Calculations with PBEsol in CP2K 2026.2 are used to find which of 9 crystals that contain tin has an effective hole mass of 0.65 mₑ, within 0.05 mₑ. They are made for one candidate at a time. The geometry of each crystal comes from an earlier relaxation with PBE, which is a different method from the one used here. For each candidate, the minimum direct gap is already known from previous calculations, and the table below gathers them.

| candidate | minimum direct gap (eV) |
|---|---|
| Zr2Sn3O10 (Cmmm) | 2.02 |
| KSn4P3O12 (R3c) | 3.71 |
| Ge2Sn3O10 (Cmmm) | 0.46 |
| Ti5SnN8 (R-3m) | 0.76 |
| SiGeSn2O8 (C2/m) | 0.90 |
| Hf2Sn3O10 (Cmmm) | 1.99 |
| Hf5SnN8 (R-3m) | 1.57 |
| HfSnS4 (Pc) | 0.66 |
| Zr5SnN8 (R-3m) | 1.21 |

For crystals that contain tin, previous results indicate that the minimum direct gap and the effective hole mass tend to rise together, those with a larger minimum direct gap mostly having a larger effective hole mass. We use this to pick candidates. Starting with Zr5SnN8, we find an effective hole mass of 0.59 mₑ. To bring the value up, we move to a larger minimum direct gap and take Hf5SnN8, at 1.57 eV. The calculation gives 0.63 mₑ. Its result lies within the tolerance of the target, so this is the crystal sought, found after two runs.